There are 11 crystals of three elements to choose from. We want one whose band gap is 3.34 eV, within 0.20 eV, and we calculate one candidate at a time with evGW@r2SCAN in VASP 6.6.1. Before these calculations, each structure had been relaxed with PBEsol.

Each candidate comes with a known mean atomic mass, as listed here.

```
candidate  structure  mean atomic mass (u)
Si2N2O        Cmc2_1                    20
Hf2N2O        I4/mmm                    80
AlAgS2         I-42d                    50
AlAgO2         I-42d                    42
MgZnO2         I-42d                    30
KMnSb         P4/nmm                    72
ZnSiAs2        I-42d                    61
NaLi3O4         C2/m                    13
CrSbO3           R3c                    44
Ga2HgSe2        R-3m                   100
AgBiTe2          R3m                   143
```

In earlier results for crystals of three elements, crystals with a higher mean atomic mass mostly show a smaller band gap. The choice of candidate follows this trend. First in line is ZnSiAs2. The calculated band gap is 1.73 eV. The result falls short of the target. So we look for a lower mean atomic mass and take MgZnO2, with 30 u. Its result is 5.10 eV. A linear estimate from the last two results points to a mean atomic mass of about 46 u. Among the remaining crystals, CrSbO3 is closest at 44 u, and it yields 4.46 eV. We are above the target, so the next crystal should have a higher mean atomic mass. AlAgS2 fits, with 50 u, and gives 3.53 eV. We are now within the tolerance, so this is the crystal the search was meant to find.